For GaAlN2 (P3m1), the biaxial strain in the (0001) plane is sought at which the in-plane stress comes to -9.92 GPa, within 0.90 GPa. Each run is a calculation with r2SCAN in VASP 6.6.1. The set of settings at which calculations were possible is limited to -2, -1, +1 and +2 %.

The first calculation, at +1 %, gives 4.51 GPa.

Given that the present result is too high, and given that more stretching needs more tensile stress, the appropriate next setting is -1 %. It gives -4.88 GPa.

A straight line through the preceding two runs meets the target at approximately -2.1 %. Since -2 % is the nearest setting available, the calculation is made there, giving -10.23 GPa.

With this result inside the tolerance, the search is complete after three runs.